Among 9 crystals of space group Cm that contain phosphorus, a crystal with a volume per atom of 20.1 Å³, within 0.5 Å³, was sought. Candidates were calculated one after another using PBEsol in VASP. The table below gives the known mean atomic mass of each candidate.

\begin{tabular}{lr}
\hline
candidate & mean atomic mass (u) \\
\hline
AlGa2P3 & 43 \\
Al6Sb3As2P & 59 \\
Al2GaBP4 & 32 \\
Al3Ga3PN5 & 33 \\
Ga3BiSbP & 95 \\
Al3B3PN5 & 18 \\
Al3Ga3InP7 & 44 \\
Al7Ga2As6P3 & 48 \\
Al3Ga2InAsP5 & 47 \\
\hline
\end{tabular}

Among crystals of space group Cm that contain phosphorus, a higher mean atomic mass had mostly gone with a larger volume per atom in earlier results, and the choice was guided by this.

1. Al7Ga2As6P3 was calculated first and gave 22.0 Å³.
2. To bring the value down toward the target, AlGa2P3 was taken next for its lower mean atomic mass of 43 u. The result was 20.2 Å³.

The search ended with AlGa2P3, which gave 20.2 Å³ and met the target of 20.1 Å³.